Progress on adjusting strain along [100] under uniaxial stress to bring the transverse strain of Sr2TiTaO6 (P4/mmm) to a target value

At which strain along [100] under uniaxial stress does Sr2TiTaO6 (P4/mmm) reach a transverse strain of -0.32 %, within 0.06 %? We settle this with WC calculations done in SIESTA 5.4.2. The setup allows runs at -3, -1.5, +1.5 and +3 % only, and nothing in between.

At -1.5 %, the starting point, the result is 0.31 %.

Our current value was too high. Physics helps here: a crystal that is stretched in one direction usually shrinks across it. That fixes the side of the next setting, +3 %, and the run there gave -0.55 %.

The last two runs define a straight line that crosses the target at about +1.8 %. At +1.5 %, the closest setting we can use, the result is -0.28 %.

This result is inside the tolerance, so the search is complete.